# Finding the biaxial strain in the (001) plane that gives AlNi (CsCl type) a desired density

Calculations with revPBE in GPAW 26.7.0 are used to determine the biaxial strain in the (001) plane at which AlNi (CsCl type) reaches a density of 5.706 g/cm³, allowing a deviation of 0.005 g/cm³. Calculations are available only at -1.5, -0.75, 0, +0.75 and +1.5 %, so the answer can be given only in terms of these settings.

The first setting tried is -0.75 %, which gives 5.787 g/cm³. The value obtained so far is too high, and since stretching a crystal usually lowers its density, the next run was placed at 0 %, which gave 5.765 g/cm³. A straight line through the last two runs reaches the target at about +2.01 %. The nearest available setting is +1.5 %, which gives 5.707 g/cm³. This falls within the tolerance around the target of 5.706 g/cm³, so the search closes after three runs.